Task: find the shear strain between [1-100] and [11-20] at which LuF3 (P-3m1) has a mean nearest-neighbour distance of 2.188 Å (tolerance 0.001 Å). Method: PET-MAD-S 1.6, in UPET 0.3.1. Restriction: the setting is limited to 0, +1.5, +3 and +4.5 %.

Run 1 (+1.5 %): 2.196 Å.

The result exceeds the target. To find the direction, a second run is made at 0 %, giving 2.203 Å.

Estimate (straight line, last two runs): +3.2 %. Available setting closest to it: +3 %, with 2.188 Å.

This is close enough to the target, and the search ends here after three runs.